## Tuning the volume per atom of Sr2ZnWO6 (P2_1/c) through the biaxial strain in the (001) plane

The aim of this part of the work was to locate the biaxial strain in the (001) plane for which the volume per atom of Sr2ZnWO6 (P2_1/c) equals 13.24 Å³ within a tolerance of 0.01 Å³. The calculations were carried out with PET-OMat-S in UPET. Since runs are possible only at -0.75, 0, +0.75 and +1.5 %, the answer is restricted to these values.

At 0 %, the initial run gives 13.08 Å³. It is known that stretching a crystal usually gives it more volume. As the current result was too low, this pointed to +1.5 % as the next setting, and the run there gave 13.24 Å³. The result is thus within the tolerance, and the search concluded after two runs in total.